### Searching among crystals that contain tantalum for a prescribed volume per atom

The volume per atom is to be calculated, candidate by candidate, for 15 crystals that contain tantalum until one matches 12.663 Å³ within 0.200 Å³. All runs use PBEsol in the unnamed code. The mean atomic mass of each candidate is already known and listed below.

| candidate | structure | mean atomic mass (u) |
|---|---|---|
| TiTa2CrW2 | C2/m | 138.2 |
| TaVSi2P2 | P4mm | 58.3 |
| Ta2WMo | Heusler | 160.4 |
| TaCu | CsCl type | 122.2 |
| TaAlCoRu | P4mm | 92.0 |
| TaW2Ge6 | C222 | 109.4 |
| TiTaSi | P4/nmm | 85.6 |
| TiTa | R-3m | 114.4 |
| Ti3Ta3Al2 | R32 | 92.6 |
| Ti2TaPd3Ge3 | Amm2 | 90.4 |
| TiTa2VC2 | P3m1 | 80.8 |
| TiTaW2 | P2/m | 149.1 |
| TaPd2 | I4/mmm | 131.3 |
| Ta3Nb4VN8 | Cm | 67.3 |
| HfTi2TaN4 | Pmm2 | 63.9 |

The choice of the next candidate follows a trend seen in earlier results for crystals that contain tantalum: a higher mean atomic mass mostly accompanies a larger volume per atom.

First, Ta2WMo is calculated, yielding 16.402 Å³. Too high: the next candidate needs a lower mean atomic mass. TaW2Ge6, at 109.4 u, yields 15.216 Å³. The result exceeds the target. We turn to Ta3Nb4VN8, whose mean atomic mass is lower at 67.3 u, and obtain 10.394 Å³. A linear estimate from the last two results places the target near a mean atomic mass of 87.1 u. The closest remaining candidate, TiTaSi at 85.6 u, yields 16.214 Å³. Linear estimation gives a mean atomic mass of about 74.4 u for the target. Among the candidates left, TiTa2VC2 lies nearest at 80.8 u, and its result is 12.659 Å³. With the target of 12.663 Å³ met, this crystal is the one sought, found after five runs.